The aim is a mean nearest-neighbour distance of 2.7985 Å for Ag2AuPd (Pmm2), within 0.0040 Å, and the biaxial strain in the (001) plane needed for it is determined by calculation (EAM, LAMMPS 22 Jul 2025). The runs are limited to -3, -2, -1 and 0 %, and no other settings can be calculated.

A first run was made at 0 %, giving 2.8149 Å.
With the value so far being too high, the search is moved towards -1 %, because stretching a crystal usually moves its atoms apart. This run gives 2.7957 Å.
The tolerance is met, so the search is ended here.